Finding a target band gap among crystals of four elements

In this exercise I search 10 crystals of four elements for a band gap of 6.2 eV, within 0.1 eV, calculating one candidate at a time with HSE06 in VASP. For the structures themselves I relied on a prior relaxation with PBE. I list the known mean atomic mass for each candidate here.

```
candidate,structure,mean atomic mass (u)
HfTiPb2O6,Imm2,74
HfTi2Pb3O9,P4mm,69
Ba6TeCN2,P-6m2,99
Hf2TiSiO8,Cmm2,47
CdSnTeS,R3m,98
Mg6ZnCd3O10,Pm,35
Sr2TiPbO6,P4/mmm,53
YSc2AlO6,R3,30
La2Te2BrCl,Pmc2_1,108
Sc2AlGaSb4,P4/mmm,84
```

To pick candidates, I rely on what earlier results show for crystals of four elements: those with a higher mean atomic mass mostly have a smaller band gap.

I start with Sr2TiPbO6. The calculation gives 1.3 eV. This is too low, so I take a crystal with a lower mean atomic mass next: YSc2AlO6, whose mean atomic mass is 30 u. It gives 6.2 eV. This is the crystal I was after, which ends the search.